Finding an elastic constant C12 match among crystals with the antifluorite structure

Goal: among 10 crystals with the antifluorite structure, find one with an elastic constant C12 of 106.67 GPa, within 3.00 GPa. Elastic constant C12 is calculated one candidate at a time with LDA in SIESTA.

For each candidate, formation energy is already known from earlier calculations:

\begin{tabular}{lr}
\hline
candidate & formation energy (eV/atom) \\
\hline
Al2Ir & -0.6901 \\
In2Cd & 0.0632 \\
In2Au & -0.2277 \\
Al2Ru & -0.3018 \\
Ru2P & -0.3205 \\
Al2Co & -0.3284 \\
Zn2Si & 0.2044 \\
In2Pd & -0.3909 \\
Ir2P & -0.4170 \\
Ga2Pd & -0.4131 \\
\hline
\end{tabular}

The choice follows a trend seen before in crystals with the antifluorite structure. A higher formation energy there mostly means a lower elastic constant C12.

First candidate: Zn2Si. Elastic constant C12: 82.20 GPa. Result too low. Next candidate In2Cd, formation energy 0.0632 eV/atom, lower than before. Result 45.31 GPa. In2Cd goes the wrong way. Formation energy alone does not decide the outcome. Result too low. Next candidate Ru2P, formation energy -0.3205 eV/atom, lower than before. Result 184.24 GPa. This is too high, so a crystal with a higher formation energy comes next: In2Au, whose formation energy is -0.2277 eV/atom. It gives 73.67 GPa. The last two points, joined by a straight line, reach the target at formation energy ≈ -0.2554 eV/atom. Next Al2Ru (-0.3018 eV/atom): 105.41 GPa. This crystal meets the target within tolerance. The search stops here.